We look for a maximum atomic orbital moment of 0.033 μB, within 0.001 μB, among 10 crystals that contain vanadium. Each candidate is calculated separately. The method is PBEsol+SOC, the program VASP. The atomic positions and cells had been relaxed with PBEsol before these runs.

We already have the maximum atomic spin moment for all candidates from earlier calculations. They are listed below.

```
candidate	max. spin moment of an atom (μB)
V2Zn3Al3 (C222)	0.582
VSe2 (rutile)	0.253
MgVO2 (C2/m)	2.160
CsVCl3 (P6_3/mmc)	2.066
MgVSe2 (C2/m)	2.409
VPd3 (I4/mmm)	0.356
MgVS2 (C2/m)	2.300
Zr2HfVS8 (C222)	1.018
SrVNiAs2 (I-4m2)	1.089
V2Zn5Al (C222)	1.760
```

Among crystals that contain vanadium, a larger maximum atomic spin moment mostly goes with a larger maximum atomic orbital moment. Earlier results show this. It guides our choice.

Our first choice is V2Zn5Al. The calculated maximum atomic orbital moment is 0.029 μB. Too low. We need a larger maximum atomic spin moment, so we take CsVCl3 (2.066 μB). It gives 0.033 μB. So this is the crystal we were looking for.